Among 11 crystals that contain nitrogen, I looked for one with a minimum direct gap of 1.48 eV to within 0.10 eV. The calculations were done with mBJ in VASP 6.6.1, one candidate at a time. The structures used here come from an earlier relaxation with PBEsol, not with the method used for these values.

We already know the mean atomic mass of all the candidates. They are listed here:

| candidate | mean atomic mass (u) |
|---|---|
| Ga2InN3 (P3m1) | 49.4 |
| LiGeNO (Pca2_1) | 27.4 |
| AlIn4N5 (C2/m) | 55.6 |
| ScAlN2 (Pmmn) | 25.0 |
| YSc3InN5 (Cm) | 40.9 |
| Ga3InN4 (P3m1) | 47.5 |
| YScGaN3 (P3m1) | 40.9 |
| Mg2Ge2N3Cl3 (R3) | 34.2 |
| Sc2AlGa3PN5 (P3) | 35.6 |
| Si3Ge3N8 (P-6) | 29.6 |
| AlNO4 (I-4) | 17.5 |

Among crystals that contain nitrogen, a higher mean atomic mass has mostly gone with a smaller minimum direct gap in earlier results. That helped decide which candidate to try.

First came YScGaN3. Its minimum direct gap came out at 2.66 eV.

The result lies above the target. The next candidate was Ga3InN4, with a higher mean atomic mass of 47.5 u, and it gave 1.80 eV.

A straight line through the last two results puts the target at a mean atomic mass of about 50.0 u. Of the candidates left, Ga2InN3 comes nearest, at 49.4 u, and it gave 1.52 eV.

That matches the target of 1.48 eV within the tolerance, so this is the crystal I was looking for. It took three runs to find it.